This memo sets out a search among 10 films that contain molybdenum for a density of states near the Fermi level of 0.837 states/eV per atom within 0.020 states/eV per atom, calculating one candidate at a time with PBEsol in Quantum ESPRESSO.

Earlier calculations give the following values of mean nearest-neighbour distance for the candidates.

```json
[
  {"candidate": "W3Mo2(010)", "crystal structure": "Fmmm", "film": "8.9 Å", "mean nearest-neighbour distance (Å)": 2.66},
  {"candidate": "Mo3Sn(0001)", "crystal structure": "–", "film": "9 Å, Sn at the surface", "mean nearest-neighbour distance (Å)": 2.66},
  {"candidate": "TaMoCN(11-20)", "crystal structure": "P3m1", "film": "8.7 Å", "mean nearest-neighbour distance (Å)": 2.10},
  {"candidate": "TaWMo(010)", "crystal structure": "Fmm2", "film": "6.8 Å", "mean nearest-neighbour distance (Å)": 2.71},
  {"candidate": "W2Mo(10-10)", "crystal structure": "CdI2 type", "film": "11.6 Å", "mean nearest-neighbour distance (Å)": 2.62},
  {"candidate": "W2MoN3(11-20)", "crystal structure": "P-6m2", "film": "5.7 Å", "mean nearest-neighbour distance (Å)": 2.08},
  {"candidate": "MoB2(10-11)", "crystal structure": "P6/mmm", "film": "10.2 Å", "mean nearest-neighbour distance (Å)": 1.90},
  {"candidate": "WMo2Si2Ge4(001)", "crystal structure": "C2/m", "film": "6.2 Å", "mean nearest-neighbour distance (Å)": 2.58},
  {"candidate": "Ta5MoC6(100)", "crystal structure": "C2/m", "film": "4.7 Å", "mean nearest-neighbour distance (Å)": 2.15},
  {"candidate": "NbW2Mo2(010)", "crystal structure": "Fmm2", "film": "4.5 Å", "mean nearest-neighbour distance (Å)": 2.56}
]
```

Past results for films that contain molybdenum suggest that a larger mean nearest-neighbour distance mostly means a higher density of states near the Fermi level, and this is used to guide the search. The first calculation, for W2MoN3(11-20), yields 0.403 states/eV per atom. The value falls short of the target. We therefore moved to W3Mo2(010), whose mean nearest-neighbour distance is larger at 2.66 Å, and obtained 0.840 states/eV per atom. That identifies the crystal sought. The search is complete after two runs.